Which of 13 crystals that contain bismuth has a Fermi velocity of 7.11 ×10⁵ m/s, within 0.30 ×10⁵ m/s? To answer this, we calculated the Fermi velocity of the candidates one at a time, with PBEsol in GPAW 26.7.0. Structural relaxation had already been carried out with PBE before these values were calculated.

The following table lists the candidates together with their mean atomic mass, known in advance.

```
candidate         mean atomic mass (u)
BiTe (rock salt)                   168
MnBi (NiAs type)                   132
SnBi (I-4m2)                       164
AuBi2 (fluorite)                   205
NbBiTe2 (P-3m1)                    139
InBi (P4/nmm)                      162
Ga2BiP (R3m)                        95
PdBi2 (I4/mmm)                     175
AlGaBiN (Pmm2)                      80
PdPtBiSb (P3m1)                    158
SnBi (R-3m)                        164
PbBi (P4/mmm)                      208
SnBi (CsCl type)                   164
```

Among crystals that contain bismuth, a higher mean atomic mass has generally gone together with a higher Fermi velocity in earlier results, so the search was steered accordingly. Our starting point was AlGaBiN, for which the calculation gave 6.44 ×10⁵ m/s. The result was too low. We therefore chose a candidate with a higher mean atomic mass, Ga2BiP with 95 u, and obtained 4.52 ×10⁵ m/s. Contrary to the trend we had relied on, Ga2BiP moved the result away from the target, which tells us that more than the mean atomic mass is at work. We went on with the search. With the value below the target, we moved to MnBi, whose mean atomic mass of 132 u is higher, and found 5.28 ×10⁵ m/s. As that fell short of the target, PdPtBiSb followed, a crystal with a higher mean atomic mass (158 u), and it gave 7.02 ×10⁵ m/s. With this result the sought crystal had been found, and no further candidates were examined.